# On the dependence of the minimum direct gap of LiCuBr2 (P-4m2) on biaxial strain in the (001) plane

At which biaxial strain in the (001) plane does the minimum direct gap of LiCuBr2 (P-4m2) reach 2.989 eV, within 0.004 eV? Calculations with B3PW91 in PySCF 2.15.1 are used to answer this. Before these calculations, all structures were relaxed with PBE+D3(BJ). Calculations are available at -1.5, -0.75, 0, +0.75 and +1.5 % and at no other settings.

The first run, at 0 %, gives 3.001 eV.

The value exceeds the target, but one run alone does not reveal which way the setting should change. A second run at +0.75 % gives 2.990 eV.

This lies within the tolerance of the target, and the search ends after two runs.